## Screening crystals of space group R3m for a given longitudinal speed of sound

Using UPET 0.3.1 with PET-OMAD-S, we calculate the longitudinal speed of sound of 11 crystals of space group R3m one by one until one comes to 3.9 km/s, within 0.1 km/s. Known values of the mean nearest-neighbour distance, from earlier calculations, are as follows:

```json
[
  {"candidate": "RbBrO3", "mean nearest-neighbour distance (Å)": 1.95},
  {"candidate": "Ga7Sb4As3", "mean nearest-neighbour distance (Å)": 2.52},
  {"candidate": "AlInAs2", "mean nearest-neighbour distance (Å)": 2.50},
  {"candidate": "Zr2Ta2SiC3", "mean nearest-neighbour distance (Å)": 2.29},
  {"candidate": "ScAl2InN4", "mean nearest-neighbour distance (Å)": 2.13},
  {"candidate": "AlGa2In2P5", "mean nearest-neighbour distance (Å)": 2.41},
  {"candidate": "AlGa3P3N", "mean nearest-neighbour distance (Å)": 2.13},
  {"candidate": "Zn3CdTe3Se", "mean nearest-neighbour distance (Å)": 2.56},
  {"candidate": "Tl3BiSe3", "mean nearest-neighbour distance (Å)": 2.87},
  {"candidate": "GaIn4As5", "mean nearest-neighbour distance (Å)": 2.58},
  {"candidate": "NaAsSe2", "mean nearest-neighbour distance (Å)": 2.78}
]
```

For crystals of space group R3m, earlier results link a larger mean nearest-neighbour distance to a lower longitudinal speed of sound in most cases. Candidates are picked with this in mind.

First, AlGa2In2P5: the result is 5.4 km/s. Since the value is above the target, we turn to GaIn4As5, with a larger mean nearest-neighbour distance of 2.58 Å. It returns 4.0 km/s. That meets the target of 3.9 km/s within the tolerance. The search ends here, after two runs.